In this example we search 9 crystals of space group R3m that contain selenium for a minimum direct gap of 1.7 eV, allowing 0.1 eV, and we calculate the minimum direct gap of one candidate at a time with LDA in PySCF. The geometries entering these calculations come from a prior relaxation with PBE+D3(BJ).

We already know the mean atomic mass of all the candidates, and it is given in the following table.

| candidate | mean atomic mass (u) |
|---|---|
| CdPbTeSe | 131.55 |
| MoSeS | 68.99 |
| Bi2Sb2Te3Se3 | 128.12 |
| Al2SeS | 41.25 |
| ZnPbSe2 | 107.63 |
| Sb2TeSeS | 96.43 |
| WSe2 | 113.93 |
| MoSe2 | 84.63 |
| MoTeSe | 100.84 |

Our choice is guided by earlier results for crystals of space group R3m that contain selenium, in which a higher mean atomic mass mostly went along with a smaller minimum direct gap.

1. Beginning with Bi2Sb2Te3Se3, we find a minimum direct gap of 0.2 eV.
2. Since the value is too low, the search turns to a lower mean atomic mass, choosing MoSeS (68.99 u). It gives 1.7 eV.

With this result inside the tolerance, we have found the crystal we were looking for.